# Finding a wanted maximum zone-centre phonon frequency without LO shift among crystals of three elements

Which of 13 crystals of three elements has a maximum zone-centre phonon frequency without LO shift of 794.5 cm⁻¹, within 7.0 cm⁻¹? We calculate the maximum zone-centre phonon frequency without LO shift one candidate at a time with GFN1-xTB in tblite. Earlier work has given us the volume per atom for all candidates, shown in the following table.

\begin{tabular}{lr}
\hline
candidate & volume per atom (Å³) \\
\hline
SiGe4Sn5 (R3m) & 28.46 \\
Al5InP6 (Pmm2) & 22.32 \\
In4SbP3 (R3m) & 28.25 \\
In8As5P3 (P2) & 27.44 \\
Al8AsP7 (R3) & 19.79 \\
Si2Ge3Sn (C222) & 24.43 \\
CuAg3Cl4 (P-43m) & 25.62 \\
TaSi3Ge4 (Amm2) & 22.73 \\
Al4GaP5 (R3m) & 21.62 \\
Al5InP6 (P3m1) & 22.34 \\
TiSi3C4 (R3m) & 11.28 \\
AlGa2P3 (P3m1) & 22.11 \\
Ga6SbAs5 (Cm) & 24.86 \\
\hline
\end{tabular}

Earlier results give us a hint for crystals of three elements. Those whose volume per atom is larger mostly have a maximum zone-centre phonon frequency without LO shift that is lower, so we pick candidates with that in mind.

The search begins with Si2Ge3Sn, which gives 344.0 cm⁻¹. Since the result is below the target, we pick a crystal with a smaller volume per atom, namely Al8AsP7 (19.79 Å³). It gives 396.6 cm⁻¹. That is too low, so the next candidate should have a smaller volume per atom: TiSi3C4, with 11.28 Å³. It gives 790.8 cm⁻¹. With this result within the tolerance, we have found our crystal after three runs in total.